## Searching crystals that contain iodine for a given effective hole mass

The aim is to find, among 11 crystals that contain iodine, one with an effective hole mass of 2.6 mₑ, within 0.1 mₑ. Candidates are calculated one by one with LDA in GPAW 26.7.0. The crystal structures were relaxed beforehand with PBE+D3(BJ).

From earlier calculations, the band gap is known for every candidate:

```
candidate         band gap (eV)
HfTiI8 (C2)               0.940
PbI2 (CdI2 type)          1.983
YBiI6 (R3)                2.670
HfTiI8 (P2)               0.937
ZrTiI8 (C2)               0.957
LiAuI4 (P2_1/c)           0.377
BiSbI6 (P312)             1.762
Be4I5Br3 (P1)             4.121
In2SbI (P6_3mc)           0.406
LuScI2O2 (P4mm)           1.963
BiI3 (P-31m)              2.010
```

The choice is guided by earlier results for crystals that contain iodine: where the band gap is larger, the effective hole mass is mostly larger as well. For HfTiI8 (C2), the first candidate, the effective hole mass comes out as 0.6 mₑ. Too low. Next comes Be4I5Br3, with a larger band gap of 4.121 eV. Result: 2.6 mₑ. This crystal meets the target of 2.6 mₑ, and the search ends after two runs.